### Search over share of La replaced by Y for a chosen formation energy of LaTeO (Cmce)

Search over share of La replaced by Y for LaTeO (Cmce): the formation energy should come to -2.4174 eV/atom within 0.0050 eV/atom. Calculations: SevenNet-0, SevenNet 0.13.0. The available settings are 0, 25, 50, 75 and 100 %, and no runs can be made at other values.

First run at 0 %: -2.4890 eV/atom. With the first run at one end of the range and its value too low, there is only one direction left to search. 50 % comes next and yields -2.4197 eV/atom. This meets the target within the tolerance, and no further runs are needed.